Using GFN1-xTB in tblite, we search for the biaxial strain in its plane at which WSeS (single layer) has a minimum optical phonon frequency of 215.97 cm⁻¹, to within 0.40 cm⁻¹. Calculations are available only at -2, -1, 0, +1 and +2 %.

The calculation at +1 %, the starting point, gives 210.43 cm⁻¹. The value is too low. One run cannot indicate the direction, so we add a second run at +2 %, which gives 207.78 cm⁻¹.

A straight line through the two most recent points meets the target near -1.1 %. The run at -1 %, the nearest possible setting, yields 214.61 cm⁻¹. The linear estimate from the last two runs places the target near -1.6 %. We run at -2 %, the closest available setting, and obtain 216.13 cm⁻¹. This result lies within the tolerance, which ends the search after four runs.